Target ionisation energy among films that contain zinc

This record asks which of 12 films that contain zinc has an ionisation energy of 6.74 eV, to within 0.06 eV. The ionisation energy is calculated for one candidate at a time with HSE06@PBE in GPAW. The calculations use structures previously relaxed with a different method, r2SCAN. Values of band gap from earlier calculations are listed for every candidate below.

\begin{tabular}{lrrr}
\hline
candidate & crystal structure & film & band gap (eV) \\
\hline
Zn2BeS3(11-20) & P3m1 & 5.5 Å & 3.6 \\
Na4ZnCdS4(001) & I222 & 16.3 Å & 3.1 \\
Zn5HgTe6(010) & Cm & 6.5 Å & 2.2 \\
Zn2BeTeS2(010) & Imm2 & 5.9 Å & 1.7 \\
ZnIn2Se4(101) & I-42m & 15.3 Å & 1.8 \\
ZnBeHgTe3(010) & Cm & 4.3 Å & 2.7 \\
ZnCdHgTe3(11-20) & P3m1 & 6.7 Å & 1.9 \\
ZnS(11-20) & wurtzite & 7.7 Å & 3.9 \\
MgZnSeS(11-20) & R3m & 8.0 Å & 3.5 \\
ZnPbS2(11-20) & R3m & 7.8 Å & 2.5 \\
ZnCdTe2(010) & Cm & 8.8 Å & 2.3 \\
MgZnTe2(11-20) & P3m1 & 6.6 Å & 3.0 \\
\hline
\end{tabular}

Earlier work on films that contain zinc suggests that their band gaps and ionisation energies mostly rise together, a larger band gap going with a higher ionisation energy. That guided the selection here.

1. The first candidate is ZnBeHgTe3(010), with an ionisation energy of 5.80 eV.
2. Too low. Moving to a larger band gap, the search takes ZnS(11-20), at 3.9 eV, which returns 7.02 eV.
3. Draw a straight line through the last two results. It reaches the target near a band gap of 3.6 eV. The closest remaining candidate is Zn2BeS3(11-20) (3.6 eV), and it gives 6.99 eV.
4. To bring the value down, a candidate with a smaller band gap is needed. MgZnSeS(11-20), whose band gap is 3.5 eV, gives 6.72 eV.

This crystal is therefore the one sought, and the search ends here.